One candidate at a time, the shear modulus of 13 crystals that contain nitrogen is calculated with PET-MAD-S 1.6+D3(BJ) in UPET until one comes to 126.4 GPa within 4.0 GPa. Earlier calculations give the following formation energy for each candidate.

| candidate | structure | formation energy (eV/atom) |
|---|---|---|
| Sc5AlIn2N8 | P2 | -1.59 |
| Y2AlGa2InN6 | P1 | -1.12 |
| ScAl2InN4 | R3m | -1.24 |
| TaNbN2 | Imm2 | -1.40 |
| GaIn2As2N | I-4m2 | -0.19 |
| YSc2InN4 | P2/m | -1.65 |
| AlGa2N3 | P3m1 | -1.04 |
| AlGa4N5 | R3m | -0.91 |
| Al2PN | R3m | -0.83 |
| YSc5N6 | P2/m | -2.24 |
| YScN2 | P-1 | -2.12 |
| ScInN2 | C2/m | -1.15 |
| Sc2Al2InN5 | R-3m | -1.47 |

For crystals that contain nitrogen, earlier data link a higher formation energy to a lower shear modulus in most cases, and this steers the selection.

A first calculation, for GaIn2As2N, gives 37.3 GPa. As the value is below the target, ScInN2 is chosen next for its lower formation energy of -1.15 eV/atom. It yields 125.2 GPa. Close enough to 126.4 GPa, so this crystal is the one looked for.